We determine the share of Y replaced by Ti at which YN (rock salt) has a longitudinal speed of sound of 8.06 km/s. The tolerance is 0.10 km/s. Calculations use PBEsol as implemented in Quantum ESPRESSO. Calculations are available only at 0, 25, 75 and 100 %.

The initial setting is 100 %. It yields 10.01 km/s. Starting from the end of the range gives a value that exceeds the target. All remaining settings lie on one side. The next choice is 75 %, giving 9.17 km/s. Fitting a straight line to the last two points gives roughly 42 %. The nearest setting we can use is 25 %. It returns 8.04 km/s. It matches 8.06 km/s within the tolerance. The search ends after three runs.